# Which biaxial strain in the (001) plane gives HfCl4 (P2/c) the volume per atom we want?

At which biaxial strain in the (001) plane does the volume per atom of HfCl4 (P2/c) reach 26.61 Å³, within 0.08 Å³? I answer this with rev-vdW-DF2 calculations in Quantum ESPRESSO 7.5. For this exercise, runs are possible at -2, -1, 0, +1 and +2 % only.

The first calculation is at 0 %. It gives 27.03 Å³. The value so far is too high. Since stretching a crystal usually gives it more volume, I know which side to search on, and I try -2 % next. It gives 26.24 Å³. By a straight line through the two most recent points, the target lies at about -1.1 %. At -1 %, the closest setting I can use, I get 26.62 Å³. This is within the tolerance of the target, so I stop here after three runs.